One candidate at a time, r2SCAN calculations in VASP 6.6.1 give the maximum zone-centre phonon frequency without LO shift of 10 crystals that contain oxygen, with the aim of reaching 996.72 cm⁻¹ within 20.00 cm⁻¹. Earlier calculations give the following mean nearest-neighbour distance for each of the candidates.

<table>
<tr><th>candidate</th><th>structure</th><th>mean nearest-neighbour distance (Å)</th></tr>
<tr><td>NbAlO4</td><td>P2/c</td><td>1.890</td></tr>
<tr><td>NbInO4</td><td>P2/c</td><td>1.955</td></tr>
<tr><td>Ag3AsO4</td><td>P-43n</td><td>1.959</td></tr>
<tr><td>LaAlO3</td><td>cubic perovskite</td><td>2.048</td></tr>
<tr><td>MoTeO6</td><td>P4mm</td><td>1.841</td></tr>
<tr><td>WO3</td><td>P4/nmm</td><td>1.829</td></tr>
<tr><td>Ba6GeO8</td><td>Fm-3m</td><td>2.363</td></tr>
<tr><td>KYO2</td><td>R-3m</td><td>2.426</td></tr>
<tr><td>InMoO4</td><td>Cmmm</td><td>1.980</td></tr>
<tr><td>La2SO2</td><td>P-3m1</td><td>2.541</td></tr>
</table>

Since earlier results for crystals that contain oxygen show that those with a larger mean nearest-neighbour distance mostly have a lower maximum zone-centre phonon frequency without LO shift, the mean nearest-neighbour distance of each candidate offered a guide to where its maximum zone-centre phonon frequency without LO shift would lie. La2SO2 is calculated first. Its maximum zone-centre phonon frequency without LO shift is 408.06 cm⁻¹. This is too low, so a crystal with a smaller mean nearest-neighbour distance is next: MoTeO6, whose mean nearest-neighbour distance is 1.841 Å. It gives 988.53 cm⁻¹. With this, the search has found the crystal it was looking for after two runs.